**Which pressure puts the minimum optical phonon frequency of Al2CoNi (P4/mmm) where we want it**

At what pressure does Al2CoNi (P4/mmm) reach a minimum optical phonon frequency of 204.40 cm⁻¹, to within 1.00 cm⁻¹? Calculations with LDA in the unnamed code can settle this. Only the following settings are available for the runs: 0, 4, 8, 12 and 16 GPa.

The run at 0 GPa is the starting point, and it yields 190.42 cm⁻¹. The first run already used the setting at the end of the range, and the value came out too low. That leaves only the settings on one side to try, so the next run was 4 GPa. It gave 197.85 cm⁻¹. A straight line through the last two runs reaches the target at about 7.5 GPa. The nearest available setting is 8 GPa, which gives 204.49 cm⁻¹. 8 GPa is the answer, with 204.49 cm⁻¹, reached in three runs.